# Matching a target band gap within crystals that contain zirconium

Which of these 15 crystals that contain zirconium reaches a band gap of 2.7 eV (within 0.2 eV)? We check one candidate after another with r2SCAN calculations in VASP.

The table below lists the formation energy for each candidate, as found in earlier calculations.

```
candidate   structure  formation energy (eV/atom)
ZrTiPb2O6       Fm-3m                      −2.642
ZrGeO4         I4_1/a                      −2.848
LaZrNO2          Pmma                      −2.978
ZrHfTi4N6        C2/m                      −1.947
ZrTa2C3        I4/mmm                      −0.841
Zr2NiPtGe2      P-4m2                      −0.980
Ba2Zr3SnO9     P4/mmm                      −3.273
ZrWGe2          P-6m2                       0.014
Zr3SiO8         P-43m                      −3.584
Zr2TiPb3O9       Amm2                      −2.695
ZrHf2Pb3O9       Amm2                      −2.823
Zr2HfPb3O9       P3m1                      −2.796
Zr3Al3C5     P6_3/mmc                      −0.757
Zr3HfO8          C222                      −3.790
Ca2ZrRuO6      P4/mmm                      −2.693
```

For crystals that contain zirconium, earlier results suggest that the formation energy and the band gap tend to move in opposite directions: a higher formation energy mostly means a smaller band gap. That guides which candidate to try.

1. Starting with ZrGeO4, we get 4.5 eV.
2. To bring the value down, we choose a crystal with a higher formation energy, namely ZrHfTi4N6 (−1.947 eV/atom). The result is 0.0 eV.
3. From the last two results, a straight line suggests a formation energy of about −2.488 eV/atom. Among the remaining crystals, ZrTiPb2O6 with −2.642 eV/atom is closest. It gives 2.8 eV.

This is close enough to the target of 2.7 eV, so the search ends with this crystal after three runs.